For 14 crystals of space group P2/m, the task is to find one whose mean nearest-neighbour distance equals 1.80 Å within 0.04 Å, by calculating the mean nearest-neighbour distance of single candidates in VASP with LDA.

Known values of the mean atomic mass for all candidates are given in the following table.

| candidate | mean atomic mass (u) |
|---|---|
| FeNiPtIr | 125 |
| TiIr3O8 | 63 |
| Zn2Co4AgAu | 84 |
| GaInCu2O4 | 47 |
| CuSbCl4 | 55 |
| YScIn2N4 | 52 |
| TaNbN2 | 75 |
| Bi4Se3S3 | 117 |
| Mg2AlIn | 48 |
| ReMoSe2C2 | 77 |
| ScSbTe3 | 110 |
| YScAl2N4 | 30 |
| TiFe5Co6 | 57 |
| Si3GeO8 | 24 |

The choice of candidates is guided by earlier results for crystals of space group P2/m, in which a higher mean atomic mass mostly goes with a larger mean nearest-neighbour distance.

Starting with TaNbN2, a value of 2.15 Å was obtained.

To bring the value down, the search moved to a lower mean atomic mass: GaInCu2O4, with 47 u, gave 1.87 Å.

As the last result is too high, YScAl2N4, with a lower mean atomic mass (30 u), was calculated next and gave 2.13 Å.

The value obtained for YScAl2N4 runs counter to the rule of thumb, indicating that the mean atomic mass is not all that matters. The search is therefore continued. Since the value was above the target, Si3GeO8 was tried next, with a lower mean atomic mass of 24 u. The result was 1.78 Å.

With this result inside the tolerance, the search among the crystals was concluded after four runs.